**Strain along [001] under uniaxial stress needed for a given mean nearest-neighbour distance in Nb2AsP (Cm)**

We look for the strain along [001] under uniaxial stress that brings the mean nearest-neighbour distance of Nb2AsP (Cm) to 2.571 Å, within 0.001 Å, using r2SCAN calculations in VASP 6.6.1. The accessible settings are limited to -1.5, 0, +1.5 and +3 %.

A first run at 0 % yields 2.561 Å. So far the value is too low, and stretching a crystal usually moves its atoms apart. Hence the next run uses +1.5 %. Result: 2.567 Å. By a straight line through the last two points, the target lies at about +2.5 %. +3 % is nearest and gives 2.571 Å. This lies within the tolerance of the target, so no further run is needed. Total: three runs.

All runs described above, in the order they were made:

| strain (%) | mean nearest-neighbour distance (Å) |
|---|---|
| 0 | 2.561 |
| 1.5 | 2.567 |
| 3 | 2.571 |